A substitution energy of 0.73 eV, to within 0.06 eV, is sought among 10 bismuth-doped crystals. Each candidate in turn is calculated with LDA in CP2K. For each candidate, the distance to the site's neighbours is already known from previous calculations and is tabulated below.

```
candidate    crystal structure                                                                defect  mean distance to neighbours (Å)
MoSnS4                   P-6m2                                            Bi-doped, cell of 24 atoms                            2.652
TiSnS4                   P-3m1  Bi-doped, −1.2% biaxial strain in the (0001) plane, cell of 24 atoms                            2.936
GeSb4Te7                 P-3m1                                            Bi-doped, cell of 36 atoms                            3.033
Mo2TeSe2S                 P3m1  Bi-doped, +1.6% biaxial strain in the (0001) plane, cell of 24 atoms                            2.852
MgGeP2                   I-42d                                            Bi-doped, cell of 32 atoms                            2.652
TiMo3Te5Se3               P3m1                                            Bi-doped, cell of 36 atoms                            2.854
PbO                     P6_3mc                                            Bi-doped, cell of 32 atoms                            2.220
TiSn2S6                   C2/m                                            Bi-doped, cell of 27 atoms                            2.718
Ge2As2Te5                P-3m1                                            Bi-doped, cell of 36 atoms                            3.054
MgPb2                    P-6m2                                            Bi-doped, cell of 24 atoms                            3.318
```

Earlier results for bismuth-doped crystals show that those with a larger distance to the site's neighbours mostly have a lower substitution energy. This trend, which holds for bismuth-doped crystals, guides the choice of candidates.

For Bi-doped MgPb2, the first candidate, the substitution energy comes out at 0.11 eV. Since the result falls short of the target, Bi-doped Ge2As2Te5 is chosen next for its smaller distance to the site's neighbours of 3.054 Å. Its value is 0.28 eV. That falls short, so the next candidate is Bi-doped TiMo3Te5Se3, with a smaller distance to the site's neighbours of 2.854 Å. The calculation gives 1.77 eV. The last two results, taken on a straight line, point to a distance to the site's neighbours of about 2.994 Å. Of those still untried, Bi-doped GeSb4Te7 (3.033 Å) lies closest, and it gives 0.85 eV. The search was closed after four runs without a match. On the results so far and the rule guiding the search, the crystal sought should have a distance to the site's neighbours between 3.033 Å and 3.054 Å, yet none of the untried candidates falls within that interval. The closest value found was that of Bi-doped GeSb4Te7, at 0.85 eV.